The aim was to find the biaxial strain in the (0001) plane for which the density of Ga2In2Se3S (P3m1) equals 5.18 g/cm³ within 0.01 g/cm³. All runs used MACE-MPA-0+D3(BJ) in MACE. Calculations are available only at the following settings: -3, -2, -1 and 0 %.

At 0 %, the calculation gives 4.96 g/cm³. Because stretching a crystal usually lowers its density, a value that is too low indicates on which side the target lies. The next run was therefore made at −2 % and yielded 5.10 g/cm³. Drawing a straight line through the two most recent runs gives an estimate of about −3.1 %. The nearest setting available is −3 %, which yields 5.18 g/cm³. The result is within the tolerance, so no further runs were required.

The following table gathers the runs described above, arranged in the order in which they were made.

```json
[
  {"strain (%)": 0, "density (g/cm³)": 4.96},
  {"strain (%)": -2, "density (g/cm³)": 5.10},
  {"strain (%)": -3, "density (g/cm³)": 5.18}
]
```